For BP (wurtzite), I want the biaxial strain in the (0001) plane that puts the volume per atom at 11.43 Å³, within 0.02 Å³. The runs use r2SCAN in VASP 6.6.1. The available settings are -1, -0.5, 0, +0.5 and +1 %, and I have no runs between them.

At +0.5 %, the first result is 11.75 Å³. The value so far is too high. Since stretching a crystal usually gives it more volume, I moved to 0 %, which gave 11.64 Å³. Drawing a straight line through the last two results, I expect the target at about -0.95 %. At -1 %, the nearest setting, I get 11.42 Å³. With this, the search is done. The result is within the tolerance, and it took three runs.